## Search for the biaxial strain in the (0001) plane that gives ZrHf3Se4S4 (P3m1) a target volume per atom

At which biaxial strain in the (0001) plane does ZrHf3Se4S4 (P3m1) have a volume per atom of 23.634 Å³? A deviation of up to 0.060 Å³ is accepted. The search uses PBE+D3(BJ) calculations run in VASP 6.6.1. Only the settings 0, +0.8, +1.6 and +2.4 % are available for runs.

At +0.8 %, the first run gives 23.219 Å³.
The last result was too low. It follows from physics that stretching a crystal usually gives it more volume. The search accordingly proceeds to +1.6 %. The run gives 23.508 Å³.
Moving on in the same direction, the next run is at +2.4 %. The result is 23.792 Å³.
The search ends without a match. The target, 23.634 Å³, falls between the results for +1.6 % and +2.4 %. These two settings are adjacent. Neither lies within the tolerance. The best result is 23.508 Å³, obtained with +1.6 %. Interpolating linearly gives about +1.95 %.